Calculations with GPAW at the HSE06@PBE level were used to find the shear strain between [1-100] and [0001] for which the minimum direct gap of GaN (wurtzite) lies within 0.006 eV of 3.178 eV. The structures used here had previously been relaxed with PBEsol. Only a fixed set of settings could be run, namely 0, +1.5, +3 and +4.5 %.

At 0 %, the first calculation yielded 3.208 eV. Since the first result, taken at the outermost setting, was too high, only one direction was left to explore. The next run used +1.5 % and returned 3.178 eV. Since this value lies within the tolerance, no further runs were needed, and the search took two runs in total.